# Finding a match for a given Young's modulus in crystals that contain titanium

Task: find which of 9 crystals that contain titanium has a Young's modulus of 213 GPa, within 9 GPa. The Young's modulus is calculated for one candidate at a time, with PET-OMAD-S in UPET 0.3.1.

The table lists the formation energy for each candidate, from earlier calculations.

```
candidate  structure  formation energy (eV/atom)
HfTi2TaN4       P3m1                      −1.740
TiNbAl6         Cmmm                      −0.412
Ti3InC         Pm-3m                      −0.630
Ti2SiGe         P2/m                      −0.579
Ti2MoN3        P-3m1                      −1.405
Ti3VCN          Imm2                      −1.014
Sc2TiB6         R-3m                      −0.971
TiNbIr6        P-6m2                      −0.661
Hf2Ti2C3N        R3m                      −1.219
```

For crystals that contain titanium, earlier results show a trend: those with a higher formation energy mostly have a lower Young's modulus. The search uses this. Start: TiNbIr6, with a Young's modulus of 425 GPa. Too high, so we look for a higher formation energy. TiNbAl6 has −0.412 eV/atom. It gives 207 GPa. This crystal fits the target 213 GPa. The search ends here, after two runs.